## Dependence of the volume per atom of Si4Ge3SnC2 (Cm) on strain along [001] under uniaxial stress

For Si4Ge3SnC2 (Cm), the strain along [001] under uniaxial stress was sought at which the volume per atom equalled 17.785 Å³ to within 0.010 Å³. The volume per atom was calculated with SevenNet-l3i5 using SevenNet 0.13.0. No settings other than -2, -1, 0, +1 and +2 % could be used for the runs.

A first calculation was carried out at 0 % and gave 17.638 Å³. The current value was too low, and because stretching a crystal usually gives it more volume, the search turned to the side this implied. At +1 % the result was 17.708 Å³. A linear estimate from the last two runs placed the target near +2.1 %. The run was made at the closest available setting, +2 %, and gave 17.780 Å³. The value was within the tolerance, so the search concluded after three runs.